Among 13 point defects in crystals that contain aluminium, we looked for one with a maximum gap near the Fermi level of 1.93 eV, within 0.09 eV. The maximum gap near the Fermi level was calculated with PBE in VASP 6.6.1, candidate by candidate.

Each candidate had a distance to the site's neighbours from previous calculations. These values are listed below.

| candidate | crystal structure | defect | mean distance to neighbours (Å) |
|---|---|---|---|
| AlGa3O6 | Cm | 11.1% Sn | 2.136 |
| AlInP2 | P-4m2 | Ge-doped, cell of 32 atoms | 2.481 |
| AlIn3O6 | R3 | Zn-doped, cell of 40 atoms | 2.113 |
| Al2GaN3 | Cm | Si-doped, cell of 36 atoms | 1.789 |
| Sr3AlAs3 | Cmce | Ga-doped, cell of 28 atoms | 2.537 |
| Al2GaInP4 | P-4m2 | 12.5% Bi | 2.663 |
| AlGaO3 | C2/m | 25% Mg | 1.941 |
| AlCuTe2 | I-42d | Zn-doped, cell of 32 atoms | 2.667 |
| Al2AsP | P-4m2 | Ga-doped, cell of 32 atoms | 2.441 |
| ScAlCl6 | R-3 | Hg-doped, cell of 32 atoms | 2.627 |
| GaAlN2 | P3m1 | 5.56% Si | 2.273 |
| InAlN2 | P3m1 | Se-doped, cell of 36 atoms | 2.582 |
| Mg3Al2N4 | C2/c | 16.7% Na | 2.502 |

We relied on a trend seen in point defects in crystals that contain aluminium. Where the distance to the site's neighbours was larger, the maximum gap near the Fermi level was mostly smaller. The next candidate was picked on that basis. First came Ga-doped Sr3AlAs3. Its maximum gap near the Fermi level was 0.83 eV. Too low. The next candidate needed a smaller distance to the site's neighbours. AlGa3O6 with 11.1% Sn had 2.136 Å and gave 1.93 eV. This crystal met the target of 1.93 eV. The search ended.